**Matching a target minimum direct gap within crystals that contain germanium**

We are looking for a crystal among 11 crystals that contain germanium with a minimum direct gap of 2.091 eV, give or take 0.200 eV. Each candidate is calculated in turn with HSEsol in the unnamed plane-wave code. These calculations start from structures that had already been relaxed with PBE. We already have the mean atomic mass for each candidate, so we list it here:

| candidate | structure | mean atomic mass (u) |
|---|---|---|
| SiGe5N8 | Pm | 35.95 |
| ZrGeO4 | Cmmm | 37.98 |
| Hf5GeN8 | Pm | 76.94 |
| ZnCdGeO4 | Pmma | 44.92 |
| Zr2HfGeO8 | Pmm2 | 46.80 |
| Zr3GeO8 | C222 | 39.52 |
| Si3Ge3N8 | P-6 | 29.59 |
| GeO2 | C222_1 | 34.88 |
| SiGe3 | P2/m | 61.49 |
| MgGeO3 | R-3 | 28.99 |
| ZrGeO4 | P4/mmm | 37.98 |

In earlier results for crystals that contain germanium, the crystals with a smaller minimum direct gap were mostly the ones with a higher mean atomic mass, so we use the mean atomic mass to guide the search.

We start with SiGe3, which gives 0.429 eV. That is too low. The next candidate, ZnCdGeO4, has a lower mean atomic mass (44.92 u) and gives 2.171 eV. The result falls inside the tolerance, so this crystal is the one we were after.